The phonon-limited resistivity at 300 K of LaB6 (Pm-3m) depends on the pressure. Runs with PBEsol in the unnamed plane-wave code are used to find where it comes to 6.9 μΩ cm, within 0.1 μΩ cm. Runs can only be done at 0, 2.5, 5 and 10 GPa. Nothing in between is available.

At 5 GPa, the first calculation yields 6.0 μΩ cm. Too low so far, and one run alone gives no direction. At 10 GPa, the second run yields 5.4 μΩ cm. From a linear estimate through the last two points, the target lies near -2.5 GPa. The closest available setting, 0 GPa, yields 6.9 μΩ cm. This lies within the tolerance, and the search ends.